The task is to find the biaxial strain in the (100) plane at which ZrPtS4 (P2/m) has a density of 5.53 g/cm³, give or take 0.01 g/cm³. We use r2SCAN+D3(BJ) in VASP and try one setting after another. Only -0.75, 0, +0.75 and +1.5 % are available as settings for the runs, and any answer must be chosen from among them.

A first run at 0 % gives us 5.58 g/cm³. Because the current value is too high, we need to push it the other way. Here a basic physical fact helps: stretching a crystal usually lowers its density. Following it, we choose +0.75 % and obtain 5.53 g/cm³. That result is close enough to the target, 5.53 g/cm³, and the search ends after two runs.